Matching a wanted defect formation energy across tantalum vacancies

Calculations with MACE-MPA-0 in MACE, one candidate at a time, look for a defect formation energy of 4.73 eV within 0.60 eV among 8 tantalum vacancies.

Known outward shifts of the neighbours of the candidates, taken from earlier calculations, are listed below.

```
candidate,crystal structure,defect,mean outward shift of neighbours (Å)
LiTaGeO5,C2/c,"Ta vacancy, cell of 31 atoms",0.10
K3Ta2NbO9,P4/mmm,"Ta vacancy, cell of 29 atoms",0.06
Ta6AlSiC4,P-6m2,"Ta vacancy (site 3 of 3), cell of 47 atoms",0.06
Ta4C3,R3m,"Ta vacancy (site 1 of 4), cell of 27 atoms",0.05
Ta10Si3Ge3,Fmm2,"Ta vacancy (next to 2 Ge, 3 Si and 6 Ta), cell of 31 atoms",-0.04
Ta2Nb4C3,Cm,"Ta vacancy (site 2 of 2), cell of 26 atoms",0.07
Ta2Ag,Cmmm,"Ta vacancy (14-fold site), cell of 35 atoms",-0.05
LiTa2AgO6,R3,"Ta vacancy (site 1 of 2), cell of 39 atoms",0.18
```

Previous results for tantalum vacancies mostly pair a larger outward shift of the neighbours with a higher defect formation energy, and candidates are chosen accordingly.

Starting with the Ta vacancy in Ta4C3: defect formation energy 3.24 eV.

Below the target, so a larger outward shift of the neighbours is tried next. The Ta vacancy in Ta2Nb4C3, at 0.07 Å, gives 4.44 eV.

This crystal is the one looked for, and the search ends here.